Candidates from a set of 10 crystals of space group I-4m2 are calculated in turn, with PBE in FLEUR MaX-R8.1, until one has an effective electron mass within 0.020 mₑ of 0.600 mₑ. The geometries come from an earlier relaxation with PBEsol.

Earlier calculations give the minimum direct gap for every candidate. The values are as follows.

| candidate | minimum direct gap (eV) |
|---|---|
| Li2LuInO4 | 2.6 |
| Mg3Se2S | 2.8 |
| Al2GaAs3 | 1.3 |
| Cd3Se2S | 0.7 |
| AlIn2N3 | 0.6 |
| Al3Sb2P | 0.9 |
| AlGa2SbAs2 | 0.3 |
| ZrGeO4 | 3.4 |
| B3PN2 | 1.6 |
| In3AsP2 | 0.3 |

In earlier results for crystals of space group I-4m2, the minimum direct gap and the effective electron mass mostly rise together: a larger minimum direct gap comes with a larger effective electron mass. The search uses this.

1. The calculation for In3AsP2, the first candidate, yields 0.025 mₑ.
2. To raise the value, a candidate with a larger minimum direct gap is taken: Mg3Se2S, at 2.8 eV. The result is 0.217 mₑ.
3. The result falls short of the target. The next candidate should have a larger minimum direct gap, and ZrGeO4, at 3.4 eV, is chosen. It yields 0.613 mₑ.

This is the crystal sought. The search ends after three runs.